Calculations with BLYP in SIESTA are used to find the biaxial strain in the (11-20) plane at which ScGaN2 (P3m1) has a density of 4.378 g/cm³, within 0.010 g/cm³. Runs are restricted to -2, -1, 0, +1 and +2 %.

The search is started at +1 %, where 4.253 g/cm³ is obtained. The value obtained so far is too low. Since stretching a crystal usually lowers its density, 0 % was run next, and 4.307 g/cm³ was obtained. A straight line through the last two runs reaches the target at about -1.3 %. The nearest available setting, -1 %, gives 4.357 g/cm³. The last step went the right way but not far enough, so -2 %, further on, is run next. It gives 4.406 g/cm³. Between the adjacent settings -2 % and -1 % the result passes 4.378 g/cm³, but neither run is within the tolerance. The search therefore ends with no setting found. 4.357 g/cm³, for -1 %, is the closest value, and a straight line between the two results reaches 4.378 g/cm³ at about -1.4 %.

All runs are reported below in the sequence in which they were performed.

```
strain (%)  density (g/cm³)
1                     4.253
0                     4.307
-1                    4.357
-2                    4.406
```